Adjusting the density of ScInN2 (R-3m) by varying the strain along [1-100] under uniaxial stress

The aim of this experiment is to find the strain along [1-100] under uniaxial stress at which ScInN2 (R-3m) has a density of 6.387 g/cm³, with a tolerance of 0.006 g/cm³. The runs use PBE in VASP. Calculations are available only at the following settings: -1.2, 0, +1.2 and +2.4 %.

Run 1 is made at 0 %. It gives 6.346 g/cm³.

The present result is too low, and stretching a crystal usually lowers its density. This points to -1.2 % as the next setting. There the value comes out at 6.386 g/cm³.

That is within the tolerance, and no further run is needed.